Thickness of a film with (110) faces needed for the target minimum direct gap of RbBr (rock salt)

This report tracks a search for the thickness of a film with (110) faces that brings the minimum direct gap of RbBr (rock salt) to 4.869 eV within 0.020 eV, using r2SCAN in GPAW 26.7.0. Relaxation of the structures was done earlier, with PBEsol. The available settings are limited to 4.8, 9.7, 14.5 and 19.4 Å.

The first run, at 19.4 Å, gives 4.513 eV. Result of the first run: too low, at the end of the range of settings. The search therefore continues on the one remaining side, with 14.5 Å, which gives 4.520 eV. The step helped but fell short, so we go further, to 4.8 Å, which gives 4.855 eV. This is within tolerance of the target, so the search ends.